Search among crystals that contain silicon for a given elastic constant C33

This section looks among 8 crystals that contain silicon for one whose elastic constant C33 lies within 20.0 GPa of 157.5 GPa. Each candidate was calculated in turn with PET-OMat-S+D3(BJ) in UPET. The table below lists the volume per atom of each candidate, taken from earlier calculations.

| candidate | volume per atom (Å³) |
|---|---|
| Hf3Si3N8 (R-3m) | 10.720 |
| Si3GeC4 (P3m1) | 10.666 |
| HfSi5N8 (I-4) | 10.482 |
| TiSi8SnC10 (R3m) | 11.069 |
| Ga2CdSiAs4 (I-42m) | 23.428 |
| Si3Ge3N8 (R3) | 10.483 |
| SiSe2 (CdI2 type) | 21.447 |
| CdMoSiO6 (P312) | 11.393 |

Earlier results for crystals that contain silicon show that those with a larger volume per atom mostly have a lower elastic constant C33, and I used this to guide the choice.

A first calculation for Hf3Si3N8 gave 457.3 GPa. To bring the value down, I chose SiSe2, whose volume per atom is larger at 21.447 Å³. Its result was 62.4 GPa. This is too low, so I turned to a crystal with a smaller volume per atom: CdMoSiO6, whose volume per atom is 11.393 Å³. It gave 148.6 GPa. With this result inside the tolerance, this crystal is the one sought, found after three runs.